I looked among 9 films that contain titanium for a surface energy of 0.83 J/m², within 0.07 J/m². The surface energy was calculated for one candidate after another, with r2SCAN+rVV10 in the unnamed code. The table below lists the mean nearest-neighbour distance of each candidate, taken from earlier calculations.

```
candidate           crystal structure    film  mean nearest-neighbour distance (Å)
TiNiGe(110)              half-Heusler   9.9 Å                               2.3716
MgTiO3(0001)                      R-3  13.9 Å                               1.8895
Ti2CoNi2Si4(11-20)               P3m1   7.7 Å                               2.2948
ZrTiO4(100)                      Pmma   5.8 Å                               1.9158
Ti3Pb2O8(110)                    C2/m  16.0 Å                               1.9570
Ti2In5(100)                    P4/mbm   9.9 Å                               2.8929
TiO2(110)                      rutile  13.0 Å                               1.8637
Ti3Al2Mo(11-20)                 P-3m1   8.9 Å                               2.6708
Hf2TiC3(110)                   I4/mmm   9.1 Å                               2.1974
```

Among films that contain titanium, earlier results show that those with a larger mean nearest-neighbour distance mostly have a higher surface energy. I used this to guide the choice. For the first candidate, Ti2CoNi2Si4(11-20), the surface energy is 2.39 J/m². Since the result is too high, the next candidate has a smaller mean nearest-neighbour distance. I chose TiO2(110) (1.8637 Å), which gives 0.83 J/m². This is the crystal sought, with a value that matches 0.83 J/m² within the tolerance.